The aim is to find the share of Sc replaced by Y at which the band gap of CuScO2 (R-3m) reaches 2.22 eV within 0.02 eV. Each run uses WC in GPAW. Structure relaxation had been done separately with HSE06. Only the settings 0, 33.3, 66.7 and 100 % are available for calculation.

Starting at 66.7 %, the result is 2.51 eV.

This is above the target. Since one run gives no direction, a second is made at 33.3 %. The result is 2.35 eV.

A linear estimate gives about 6 %. The nearest setting that can be used is 0 %. It gives 2.23 eV.

This is within the tolerance. The search is complete.